YB2 (P6/mmm): share of Y replaced by Sc required for a target Young's modulus

Calculations with PBEsol in VASP serve to find the share of Y replaced by Sc at which the Young's modulus of YB2 (P6/mmm) equals 366.8 GPa within 4.0 GPa. No settings other than 0, 25, 50, 75 and 100 % were accessible to the calculations.

Starting at 50 %, the result is 396.7 GPa.

With the value too high and only one run so far, a second run at 75 % is needed. It yields 424.0 GPa.

A linear estimate from the last two runs puts the target near 23 %. The closest setting available is 25 %, which gives 379.2 GPa.

A straight line through the last two runs reaches the target at about 11 %. The nearest available setting, 0 %, gives 367.3 GPa.

The search ends at 0 %, whose value of 367.3 GPa meets the target, after four runs.